The minimum direct gap of crystals of space group P-3m1: locating a match

The task: find, among 10 crystals of space group P-3m1, a crystal whose minimum direct gap equals 2.3 eV to within 0.1 eV. PBE calculations in FLEUR handle one candidate at a time. All structures were relaxed with PBE+D3(BJ) before these calculations.

The mean atomic mass is known beforehand for every candidate, as the table shows.

```
candidate  mean atomic mass (u)
HfSnO4                     60.2
WMoSe4                     99.3
Al2Se3                     58.2
HfSnSe4                   102.2
Al2SeS                     41.2
Sn2Se3S                    84.4
Pt2SnS6                    77.9
WMoS4                      68.0
Sn3Se2S4                   71.4
Hf3SnS8                    75.9
```

To choose candidates, we use a trend from earlier results: among crystals of space group P-3m1, a higher mean atomic mass mostly comes with a smaller minimum direct gap.

The search begins with Sn3Se2S4 and obtains 1.1 eV.

That is too low, so we take a crystal with a lower mean atomic mass: Al2Se3, with 58.2 u. It gives 1.1 eV.

The result falls short of the target. Next comes Al2SeS, whose mean atomic mass is lower at 41.2 u, and it yields 2.4 eV.

With 2.4 eV, Al2SeS answers the question after three runs.